This section determines the strain along [100] under uniaxial stress that gives CuAuSn8 (C222) a transverse strain of -0.7 %, within 0.1 %, from MACE-MPA-0 calculations in MACE 0.3.16. The available settings are limited to -2, -1, +1 and +2 %.

At -1 %, the first calculation yields 0.4 %. So far the result is too high. From physics, a crystal that is stretched in one direction usually shrinks across it. This points to +2 %, and the run gives -0.7 %. This value is within the tolerance, which ends the search.